In this part I wanted to find out at which biaxial strain in the (001) plane the density of MgAg3 (Cu3Au type) reaches 8.238 g/cm³, within 0.004 g/cm³. To answer this I ran calculations with TPSS in VASP. Runs were possible only at 0, +0.5, +1 and +1.5 %, so I had to choose from these values.

For a starting point I chose 0 %. This gave 8.274 g/cm³. The value so far was too high. Since stretching a crystal usually lowers its density, I moved to +1 %, which gave 8.211 g/cm³. The straight line through the two most recent points meets the target at about +0.57 %, so I chose +0.5 % as the nearest possible setting. This gave 8.238 g/cm³. Because this result is within the tolerance of the target, I did not need any further runs.